Screening crystals that contain zinc for a required effective electron mass

Target: an effective electron mass of 0.524 mₑ, within 0.010 mₑ. Candidates: 10 crystals that contain zinc. Method: r2SCAN+D3(BJ) in the unnamed plane-wave code, one crystal per run.

From earlier calculations, the band gap of each candidate is already known:

```
candidate      structure  band gap (eV)
HfZnO3               R-3            4.7
ZnAl3GaCdO8          R3m            3.6
ZnGa2CdCu2S6          P1            0.9
ZnAg2SiS4         Pmn2_1            1.9
BaSrZn2S2O2         Amm2            2.8
K2MgZnF6           Fm-3m            6.6
Zn3Hg3TeSe3S2       P31m            0.4
Zn2AlCuS4          I-42m            2.3
Zn2AlAgSe2S2        Fmm2            2.1
ZnGeP2             I-42d            1.4
```

Among crystals that contain zinc, a larger band gap has mostly gone with a larger effective electron mass in earlier results, and this guides which candidate to try next. The first candidate is BaSrZn2S2O2, and its effective electron mass comes out at 0.433 mₑ. The result falls short, so we pick ZnAl3GaCdO8, with a larger band gap of 3.6 eV. Its result is 0.326 mₑ. With ZnAl3GaCdO8, the value moved further from the target, which the rule of thumb did not predict. Band gap alone is not enough, so we keep searching. Since the value is too low, the next choice is K2MgZnF6, whose band gap of 6.6 eV is larger. It yields 0.530 mₑ. This is close enough to the target, and the search among the candidates ends here after three runs.